Point defects in crystals that contain sulfur screened for a prescribed defect formation energy

Among 10 point defects in crystals that contain sulfur, the one with a defect formation energy of 0.932 eV, within 0.100 eV, is sought. The defect formation energy is calculated with PET-OMAD-S in UPET for one candidate at a time.

The maximum shift of a host atom of each candidate, known from earlier calculations, is listed below.

```
candidate    crystal structure                                                                  defect  max. shift of a host atom (Å)
SnS2                     Fd-3m                                            Sn vacancy, cell of 23 atoms                            1.0
Hf9W4S                P6_3/mmc                                        S interstitial, cell of 29 atoms                            0.2
CuIr2S4                 spinel                                            Ir vacancy, cell of 27 atoms                            0.2
SnPbSeS                    R3m                                      Pb-on-S antisite, cell of 28 atoms                            0.1
Cd2TeS                    P3m1  S vacancy, −0.75% biaxial strain in the (0001) plane, cell of 35 atoms                            1.0
ScZrAgS4                  Imma                                            Ag vacancy, cell of 27 atoms                            0.1
Zn5Cd5Te8S2                 Cm                                       Zn interstitial, cell of 41 atoms                            1.1
Sn2SeS3                      –                 Se-on-S antisite (site 1 of 3), sheet, cell of 36 atoms                            0.0
Sn2Pb3S5                  C2/m                              Pb vacancy (site 2 of 2), cell of 29 atoms                            0.1
CdZnS2                     R3m                              Cd vacancy (site 2 of 2), cell of 31 atoms                            0.3
```

The choice of candidates is guided by earlier results for point defects in crystals that contain sulfur, in which a larger maximum shift of a host atom mostly goes with a higher defect formation energy.

As the first candidate, the Cd vacancy in CdZnS2 is calculated, and its defect formation energy comes out as 3.570 eV.

The last result exceeds the target. A candidate with a smaller maximum shift of a host atom is therefore calculated: the Se-on-S antisite in Sn2SeS3 (0.0 Å), which yields 0.158 eV.

A larger maximum shift of a host atom is sought in the next candidate because the last result lies below the target. This leads to the Ir vacancy in CuIr2S4, with 0.2 Å, which gives 2.379 eV.

A smaller maximum shift of a host atom is sought in the next candidate because the last result lies above the target. This leads to the Ag vacancy in ScZrAgS4, with 0.1 Å, which gives 0.969 eV.

The target is thereby met within the tolerance, and this crystal is taken as the one looked for.